Screening of films with (010) faces by ionisation energy

This section looks for an ionisation energy of 6.623 eV, to within 0.090 eV, among 15 films with (010) faces. The ionisation energy of each candidate is computed separately with LDA in GPAW. The structures used here had been relaxed with PBE in a previous step.

The table below lists the band gap of each candidate from earlier calculations.

| candidate | crystal structure | film | band gap (eV) |
|---|---|---|---|
| Zr2SeO3(010) | – | 10 Å, Se at the surface | 1.70 |
| Al4As3F3(010) | Cm | 7.9 Å | 1.76 |
| AlGa3AsP3(010) | Cm | 5.9 Å | 0.42 |
| ScInS3(010) | Cm | 3.8 Å | 1.98 |
| Pb2O3(010) | P2_1/c | 8.6 Å | 0.90 |
| SnSiO4(010) | Cmmm | 6.5 Å | 1.43 |
| GaInN2(010) | Pmc2_1 | 17.7 Å | 0.41 |
| AlGa2As2P(010) | Imm2 | 12.0 Å | 0.99 |
| BiSeCl(010) | Pnma | 6.2 Å | 1.42 |
| Ga4As3P(010) | Cm | 4.0 Å | 1.61 |
| ZnCdHgTe3(010) | Imm2 | 4.6 Å | 1.49 |
| Si2N2O(010) | Cmc2_1 | 8.3 Å | 3.00 |
| Si2GeN4(010) | P2_1/m | 7.5 Å | 0.89 |
| HfO2(010) | Pca2_1 | 15.1 Å | 3.40 |
| SiGe(010) | Amm2 | 13.9 Å, H-capped | 0.76 |

For films with (010) faces, earlier results indicate that the ionisation energy is mostly higher where the band gap is larger. The choice of candidates follows this.

1. We start with AlGa2As2P(010), which gives 5.250 eV.
2. This lies below the target. With its larger band gap of 1.98 eV, ScInS3(010) is calculated next and gives 6.428 eV.
3. Being below the target, this calls for a larger band gap. Si2N2O(010), at 3.00 eV, gives 6.626 eV.

The crystal matches the target value 6.623 eV within the tolerance, which ends the search.